### How the biaxial strain in the (001) plane controls the density of states near the Fermi level of Ti3Al2Ni3 (Pm)

The task is to find the biaxial strain in the (001) plane that brings the density of states near the Fermi level of Ti3Al2Ni3 (Pm) to 0.860 states/eV per atom, within 0.004 states/eV per atom. Each run is a calculation with PBEsol in VASP 6.6.1. Calculations are available only at the following settings: -1, 0, +1 and +2 %.

We begin at +1 %. The result is 0.912 states/eV per atom. This is too high. One run does not show which way to go. A second run is therefore made at +2 %. It gives 0.949 states/eV per atom. The last two runs define a straight line. It meets the target at roughly -0.4 %. The closest setting available is 0 %, with a result of 0.882 states/eV per atom. A linear estimate from the last two results points to about -0.7 %. We take the closest setting, -1 %, and obtain 0.863 states/eV per atom. This is within the tolerance. No further run is needed.